To locate the share of V replaced by Nb giving a maximum zone-centre vibration frequency of 247 cm⁻¹ (within 2 cm⁻¹) for V (bcc), a series of PBEsol calculations was run in Quantum ESPRESSO. The grid of settings comprised 0, 25, 50, 75 and 100 % only.

The initial setting was 100 %, giving 223 cm⁻¹.
The starting run was made at the end of the available range, and its value was too low. Only settings on one side were left, and 50 % was tried next. It gave 246 cm⁻¹.
The value was within the tolerance, and the search was complete after two runs.